I ask which of 16 crystals that contain tantalum has an elastic constant C33 of 672 GPa, within 20 GPa, and calculate the elastic constant C33 one candidate at a time with r2SCAN in the unnamed code. From earlier calculations, I have the following values of formation energy for the candidates.

| candidate | structure | formation energy (eV/atom) |
|---|---|---|
| TaAlO4 | I4_1/amd | -3.11 |
| TaNb2VC4 | I-4m2 | -0.64 |
| TaSi2 | P6_422 | -0.46 |
| TaMo2 | I4/mmm | -0.18 |
| Ta2VN3 | P-6m2 | -1.29 |
| TaBO4 | I4_1/amd | -2.93 |
| TaAlCoNi | P4mm | -0.37 |
| Ta2Re3 | R-3m | -0.25 |
| ZrTi2TaN4 | P4mm | -1.68 |
| TaWN | P3m1 | -0.37 |
| TaWGe4 | P4/mmm | -0.01 |
| TaNbC2 | P-4m2 | -0.20 |
| TaNb6 | I4/mmm | 0.00 |
| ZrTaGe2 | R-3m | -0.42 |
| TaNbMo | P3m1 | -0.08 |
| TaCo2Rh | P4/mmm | -0.24 |

Since earlier results for crystals that contain tantalum mostly pair a higher formation energy with a lower elastic constant C33, I use the formation energy to pick which candidate to try.

For the first candidate, ZrTi2TaN4, the calculation gives 563 GPa.

The result falls short of the target. I therefore choose TaBO4, whose formation energy is lower at -2.93 eV/atom, and obtain 670 GPa.

This crystal is the one sought, as its value is close enough to 672 GPa to meet the tolerance.